For CoNi2Si6 (Immm), which pressure gives a mean nearest-neighbour distance of 2.2631 Å within 0.0020 Å? Calculations with r2SCAN in VASP 6.6.1 answer this. The calculations cover 0, 2.5, 5 and 10 GPa. No other settings are available.

Run 1 at 0 GPa gives 2.3003 Å. Current result: too high. From physics, pressure usually brings the atoms closer together. So the search moves to 5 GPa. Result: 2.2811 Å. A straight line through the last two runs reaches the target at about 9.7 GPa. The nearest available setting is 10 GPa. It gives 2.2643 Å. The target was 2.2631 Å. This result is within the tolerance, so the search stops.